Finding the share of C replaced by B that gives WMoC2 (Pmm2) a desired lattice parameter b

The aim here is to find the share of C replaced by B at which WMoC2 (Pmm2) has a lattice parameter b of 2.8961 Å to within 0.0020 Å. We address this with MACE-MPA-0 in MACE 0.3.16. Runs are available at 0, 6.25, 12.5 and 25 % and at no other settings.

A first run at 25 % returns 2.9000 Å.

Because the first run was already at a limit of the range and came out too high, the remaining choices all fall on one side. 12.5 % was next in line and produced 2.8910 Å. The target of 2.8961 Å is bracketed by the results for 12.5 % and 25 %, adjacent settings, but both miss the tolerance. The best available choice is 25 %, giving 2.9000 Å. Drawing a straight line between the two results, the target would be reached at about 19.6 %.